We look for the biaxial strain in the (11-20) plane at which Mg6ZnO7 (R-3m) has a minimum direct gap of 3.176 eV, within 0.010 eV, and run revPBE+D3(BJ) calculations in CP2K 2026.2 to find it. The crystal structures come from an earlier relaxation with PBE. The data set contains runs at -0.5, 0, +0.5 and +1 % only.

Starting at 0 %, the calculation gives 3.328 eV. Too high, but one run leaves the direction unknown. We therefore run at -0.5 %, which yields 3.376 eV. The direction is wrong. A run on the opposite side, at +0.5 %, gives 3.251 eV. A linear estimate from the last two runs puts the target near +1.10 %. We run at +1 %, the closest setting available, and obtain 3.172 eV. This meets the target. The answer is +1 %, which gives 3.172 eV.